The question is at what pressure the density of InAs (wurtzite) equals 5.65 g/cm³, give or take 0.01 g/cm³. Each run is a PBE calculation in GPAW. The available settings are 0, 1, 2 and 3 GPa, and no others.

At 0 GPa, the result is 5.36 g/cm³. The value so far is too low. Since pressure raises the density, the next setting to try is 1 GPa. It gives 5.46 g/cm³. A straight line through the last two runs reaches the target at about 2.9 GPa. The nearest available setting is 3 GPa, which gives 5.65 g/cm³. That matches 5.65 g/cm³ within the tolerance, so no more runs are needed.